I looked for one of 14 crystals of space group P6_3/mmc with a density of states near the Fermi level of 0.571 states/eV per atom within 0.040 states/eV per atom, calculating the candidates one by one with r2SCAN+rVV10 in the unnamed plane-wave code.

The mean atomic mass of every candidate is already known and is listed below.

```
candidate  mean atomic mass (u)
V2GaC                     45.90
Ru3Mo                     99.79
TaSe2                    112.96
Cu3Ge                     65.82
Rh                       102.91
NbRu3                     99.03
TaC                       96.48
Nb2AlN                    56.70
Cr2AlN                    36.25
Hf2InN                   121.45
Co3Si                     51.22
Al3Co                     34.97
VS2                       38.35
NiSe2                     72.21
```

Within crystals of space group P6_3/mmc, earlier results point to a higher density of states near the Fermi level for those with a higher mean atomic mass in most cases, so I used that as a guide. First up was NbRu3, at 1.287 states/eV per atom. With the result too high, I turned to V2GaC, which has a lower mean atomic mass (45.90 u), and obtained 0.560 states/eV per atom. So this is the crystal in question, and the search ended after two runs.